Identifying a crystal with a specified volume per atom among crystals of three elements

Which of 9 crystals of three elements has a volume per atom of 11.26 Å³, to within 0.30 Å³? To answer this, candidates are calculated one after another with PET-OMat-S, using UPET.

The mean atomic mass of each candidate is already known and is listed in the following table.

| candidate | structure | mean atomic mass (u) |
|---|---|---|
| InCuAg | P3m1 | 95 |
| Pb3TeSe2 | C2/m | 151 |
| Sc3AlN4 | Pmmm | 27 |
| Nb3Al3C5 | P6_3/mmc | 38 |
| Ga3P2N | Cmc2_1 | 48 |
| Zn2CdO3 | Cm | 49 |
| TiMnSb | P6_3/mmc | 75 |
| Nb4CN3 | P-6m2 | 53 |
| ZrVO4 | P-4m2 | 34 |

Within crystals of three elements, earlier results suggest that the volume per atom is mostly larger where the mean atomic mass is higher. The candidates are chosen with this in mind.

The first candidate is Ga3P2N, whose volume per atom comes out as 17.30 Å³.

Since the value exceeds the target, the next candidate was chosen with a lower mean atomic mass. This is Sc3AlN4, at 27 u, and the result was 10.85 Å³.

The last two results, taken on a straight line, point to a mean atomic mass of approximately 28 u. This is best matched among the remaining crystals by ZrVO4, with 34 u. The result was 10.66 Å³.

The result for ZrVO4 moved away from the target, contrary to the rule of thumb, which indicates that mean atomic mass is not the only factor. The search continues. Because the result is too low, a candidate with a higher mean atomic mass followed, namely Nb3Al3C5 with 38 u. The calculated value is 11.42 Å³.

The result matches the target of 11.26 Å³, so this is the crystal that was looked for.